We have 11 crystals that contain antimony. We want one with a density of 9.450 g/cm³, give or take 0.200 g/cm³. Each candidate is calculated separately with PBEsol in GPAW.

One thing is known in advance: the mean atomic mass. This table gives it for each candidate.

```
candidate,mean atomic mass (u)
AlGa2Sb3 (I-4m2),89
Sc2AlSb3 (P-6m2),80
CaSb2O6 (P-31m),42
Sb4N5 (I4/m),62
MgPbSb4O12 (P-31m),51
Na2LiSb (P6_3mc),44
Ca2Mg3CdSb4 (Cm),75
Nb2Ge2BiSb (P4mm),110
TaGe2Sb (R3m),112
ZnPbSbAs (I2_12_12_1),117
KSbO3 (Fd-3m),42
```

Among crystals that contain antimony, earlier results link the two properties. A higher mean atomic mass mostly comes with a higher density. That guides the next choice.

The first candidate is Sb4N5. Its density comes out at 6.963 g/cm³. The result is too low, so the next mean atomic mass should be higher. Nb2Ge2BiSb has 110 u. It gives 9.523 g/cm³. That result falls inside the tolerance. The search ends here with this crystal, after two runs.